Which of 9 crystals that contain tungsten has a volume per atom of 18.9 Å³, within 0.5 Å³, is determined by calculating the volume per atom of one candidate at a time with rev-vdW-DF2 in CP2K.

Known values of the mean atomic mass are available for all candidates and are given in the following table.

```
candidate	mean atomic mass (u)
Sr2ZnWO6 (Fm-3m)	52.0
WMoTe4 (P-6m2)	131.7
Cu2WS4 (P-42m)	62.7
W3MoS8 (P-6m2)	75.3
Nb2V2WC5 (R-3m)	53.2
W2SiGeO8 (Pmmm)	49.7
WMoSe4 (P-6m2)	99.3
Ta2WMoS8 (P3m1)	74.8
PtWS4 (P-6m2)	84.5
```

Earlier results for crystals that contain tungsten show that those with a higher mean atomic mass mostly have a larger volume per atom. This guides the choice of candidates.

WMoTe4 is calculated first. Its volume per atom is 26.5 Å³.

As the result lies above the target, WMoSe4 is chosen next for its lower mean atomic mass of 99.3 u. It yields 20.9 Å³.

The last two results, taken on a straight line, reach the target at a mean atomic mass of approximately 87.7 u. The candidate closest to this value is PtWS4 (84.5 u), for which the result is 18.7 Å³.

This lies within the tolerance, which identifies this crystal as the one sought.